The question is which of 9 crystals of space group P3m1 that contain sulfur has a formation energy of -0.57 eV/atom, within 0.03 eV/atom. The formation energy is calculated for one candidate at a time with PBE+D3(BJ) in GPAW 26.7.0. The volume per atom of each candidate, known from earlier calculations, is listed in the table below.

```
candidate,volume per atom (Å³)
TaW3Se4S4,18.919
HfSeS,22.852
ZrNbSn4Se6S6,22.837
NbMo3SeS7,17.848
NbMo2Se3S3,18.633
PtSnTe2SeS,23.603
Ta2W2SeS7,18.399
Mo4TeSe5S2,19.506
Ge4SeS7,19.711
```

For crystals of space group P3m1 that contain sulfur, earlier results indicate that the formation energy is mostly higher when the volume per atom is larger. This trend was applied when selecting candidates. A first calculation for NbMo3SeS7 yields -1.01 eV/atom. With the result below the target, Ge4SeS7 is calculated next, as its volume per atom of 19.711 Å³ is larger. This yields -0.34 eV/atom. Fitting a straight line to the last two results gives a volume per atom of about 19.071 Å³. So TaW3Se4S4 is next, at 18.919 Å³. Its result is -0.80 eV/atom. Following a straight line through the last two results, a volume per atom of about 19.315 Å³ should fit. Mo4TeSe5S2, with 19.506 Å³, is the nearest remaining and gives -0.70 eV/atom. Search outcome: no match. According to the guiding rule and the values computed so far, the wanted crystal should have a volume per atom in the range 19.506 Å³ to 19.711 Å³. No candidate left untested falls within this range. The closest value, -0.70 eV/atom, was given by Mo4TeSe5S2.